For RbMnF3 (cubic perovskite), the biaxial strain in the (001) plane is changed until the density is 4.304 g/cm³, within 0.007 g/cm³. All runs are done with r2SCAN in VASP. Only the values 0, +0.8, +1.6 and +2.4 % can be sampled in the calculations.

The starting point is 0 %. It gives 4.345 g/cm³. The value so far is too high. We know that stretching a crystal usually lowers its density. The next run therefore used +0.8 %. It gave 4.300 g/cm³. This meets the target of 4.304 g/cm³ within the tolerance. The search ends.